The aim is to find the biaxial strain in its plane at which the mean nearest-neighbour distance of GaInS2 (single layer) equals 2.4277 Å to within 0.0030 Å. Calculations were performed with PBEsol in VASP 6.6.1. Within this data set, the setting takes the values -3, -1.5, 0, +1.5 and +3 % only.

A first run was made at -3 %. It gives 2.3995 Å. The value obtained so far is too low, and stretching a crystal usually moves its atoms apart. The search therefore moved to 0 %, where the result is 2.4270 Å. This is within the tolerance, and the search ends after two runs.